The biaxial strain in the (0001) plane at which the band gap of AlN (wurtzite) reaches 4.3 eV, within 0.1 eV, is sought by calculations with PBEsol in VASP. The available settings are limited to -1.2, 0, +1.2 and +2.4 %.

A value of 4.1 eV results from the initial run at 0 %.

The value lies below the target. To establish the direction, a further run is made at −1.2 %, which gives 4.4 eV.

With 4.4 eV at −1.2 %, the target is reached.